Calculations with PBE in VASP are used to determine the strain along [100] under uniaxial stress at which CoNi2Pd (C2/m) has a volume per atom of 12.108 Å³, within 0.010 Å³. Calculations are available only at -1, 0, +1 and +2 %, so the question can be answered only for these settings.

A first calculation is made at 0 % and gives 12.141 Å³.

It is known that stretching a crystal usually gives it more volume. With the current value too high, the search therefore continues at −1 %, where the result is 12.090 Å³.

The target 12.108 Å³ falls between the results for −1 % and 0 %, which are adjacent settings. Both miss the tolerance. Closest: −1 %, at 12.090 Å³. A straight line between the two results crosses the target near −0.6 %.